Goal: a mean nearest-neighbour distance of 2.632 Å (tolerance 0.002 Å) for Hg4TeSeS2 (P3m1), by adjusting the biaxial strain in the (11-20) plane. Method: PBE in VASP 6.6.1. I can only run calculations at the following settings: -3, -2, -1 and 0 %.

The first run, at 0 %, gave 2.654 Å. At this point the result is too high. I know that stretching a crystal usually moves its atoms apart, so the next setting to try is −2 %. It gave 2.632 Å. The result lies within the tolerance of the target, so no further runs are needed.